Density of Te (P3_221) as a function of pressure

This section searches for the pressure that gives Te (P3_221) a density of 6.79 g/cm³, with a tolerance of 0.01 g/cm³. All runs use PBE+D3(BJ), as implemented in VASP 6.6.1. The available settings are limited to 0, 0.5, 1 and 1.5 GPa.

The first run, at 0 GPa, gives 6.61 g/cm³. Given that pressure raises the density and that the present value is too low, the next run uses 1 GPa. Its result is 6.79 g/cm³. With this result inside the tolerance, the search is complete after two runs.